We search 12 crystals that contain titanium for an electronic permittivity of 3.9, within 0.2. Candidates are calculated one by one with PBE in the unnamed code. Earlier calculations give the band gap of each candidate:

```
candidate,structure,band gap (eV)
PbTiO3,P4mm,1.97
Li2TiF6,P4_2/mnm,4.52
SrTiO3,I4/mcm,1.92
HfTiO4,I4_1/amd,3.56
SrTiO3,cubic perovskite,1.84
BaTiO3,cubic perovskite,1.78
Zr2HfTiO8,Pmm2,2.30
Mg2TiO4,spinel,4.45
PbTiO3,I4/mcm,1.61
TiO2,P4_2/nmc,2.57
TiPtSn,half-Heusler,0.78
ZrHfTi2O8,P-4m2,2.39
```

For crystals that contain titanium, earlier results show that a larger band gap mostly goes with a lower electronic permittivity. This guides the choice.

The first candidate is BaTiO3. Its electronic permittivity comes out as 6.7. That is too high. So we take a crystal with a larger band gap: ZrHfTi2O8, at 2.39 eV. It gives 6.7. The value is too high. Next comes HfTiO4, whose band gap is larger, at 3.56 eV. It gives 5.0. With a straight line through the last two results, we expect the target near a band gap of 4.32 eV. We take Mg2TiO4 (4.45 eV) and get 3.8. This is the crystal we looked for.